The density of crystals of space group R3m and selection of a candidate with the target value

For a set of 13 crystals of space group R3m, a candidate with a density of 8.0 g/cm³, within 0.2 g/cm³, was sought. The calculations were performed with SIESTA and LDA, one candidate at a time. The mean atomic mass of each candidate, which is already known, is listed in the following table.

| candidate | mean atomic mass (u) |
|---|---|
| NbTeS | 84.2 |
| Zn3AlInO6 | 39.4 |
| NbBiC2 | 81.5 |
| SrLi3AuSb2 | 78.4 |
| InAgSe2 | 95.2 |
| Si6GeSn | 45.0 |
| AlB4PN4 | 15.7 |
| CdPbTeSe | 131.5 |
| Zn2HgS3 | 71.3 |
| ZrTiCN | 41.3 |
| PbBi2Te2S2 | 134.9 |
| AlBAs2 | 46.9 |
| Mg5Te4S | 66.4 |

Earlier results for crystals of space group R3m show that those with a higher mean atomic mass mostly have a higher density. This trend was used to guide the choice of candidates. A value of 6.3 g/cm³ was obtained for the first candidate, NbTeS. This result is too low, so a crystal with a higher mean atomic mass was chosen next: PbBi2Te2S2, whose mean atomic mass is 134.9 u. It gave 7.9 g/cm³. This crystal is therefore the one that was sought, and the search was ended.